Tuning the lattice parameter c of Cs2Se3 (Cmc2_1) by share of Cs replaced by K

The question is at which share of Cs replaced by K the lattice parameter c of Cs2Se3 (Cmc2_1) reaches 8.283 Å, within 0.040 Å. It is answered by calculations with PBE in Quantum ESPRESSO 7.5. At settings other than 0, 25, 50, 75 and 100 %, no runs could be done.

The search begins at 50 %, where the result is 8.148 Å.
Being too low, the result calls for a change of setting whose direction is not yet known. The run at 100 % gives 7.706 Å.
By a linear estimate based on the last two runs, the target lies at about 35 %. The next run is therefore at 25 %, with the result 8.279 Å.
The deviation from the target is now within the tolerance, and the search is concluded.